**Thickness of a film with (10-10) faces as a route to a target minimum direct gap in CdS (wurtzite)**

Calculations with HSE06@PBE in GPAW serve to find the thickness of a film with (10-10) faces that brings the minimum direct gap of CdS (wurtzite) to 2.20 eV, to within 0.03 eV. Structural relaxation preceded these calculations and used PBE. Calculations are available only at 3.6, 7.3, 10.9 and 14.6 Å, so the answer must be chosen from these settings.

In the first run, at 3.6 Å, the value obtained is 2.87 eV. A value above the target at the extreme first setting leaves only the settings on one side. Of these, 7.3 Å comes next and yields 2.46 eV. As the previous step helped but did not suffice, the setting is moved on to 10.9 Å. The result is 2.29 eV. The last step went the right way but not far enough, so the next run goes further, to 14.6 Å. It gives 2.20 eV. With this result inside the tolerance, the search stops.